At which thickness of a film with (11-20) faces does the electron affinity of Zn2AsBr (R3m) hit 3.694 eV, within 0.040 eV? We find out by running HSE06 calculations in the unnamed code. Before these calculations, the structures were relaxed with a different method, LDA. Keep in mind that the calculations can only be done at 4, 6.1, 8.1 and 10.1 Å.

Starting point: 6.1 Å, which gives 3.460 eV. Too low so far. One run is not enough to know which way to go, so a second one at 4 Å follows, giving 2.905 eV. Wrong direction. We turn around and run 8.1 Å, which gives 3.588 eV. We are heading the right way, just not far enough yet. At 10.1 Å the result is 3.715 eV. Close enough to the target of 3.694 eV, so we are done after four runs.